# Crystals of space group R3m screened for a target minimum direct gap

There are 8 crystals of space group R3m to choose from. We look for one with a minimum direct gap of 0.365 eV, within 0.070 eV. The minimum direct gap is calculated with LDA in GPAW, one candidate at a time. Before these calculations, all structures were relaxed with PBEsol. The mean atomic mass is already known for each candidate. The table lists it.

| candidate | mean atomic mass (u) |
|---|---|
| ScInO3 | 42 |
| BaSrTi2O6 | 42 |
| GaAlP2 | 40 |
| CuSbS2 | 62 |
| MgZnO2 | 30 |
| CaZnSeS | 54 |
| GeSe | 76 |
| InAlSb2 | 96 |

Earlier results for crystals of space group R3m show a trend. Those with a higher mean atomic mass mostly have a smaller minimum direct gap. We use this to choose the next candidate.

We begin with CaZnSeS, which gives 1.508 eV. This is too high. So we pick a crystal with a higher mean atomic mass: InAlSb2, with 96 u. It gives 0.267 eV. The last result is too low. We therefore try GeSe, whose mean atomic mass of 76 u is lower. This gives 0.327 eV. The value agrees with 0.365 eV within the tolerance. So this crystal is the one we wanted.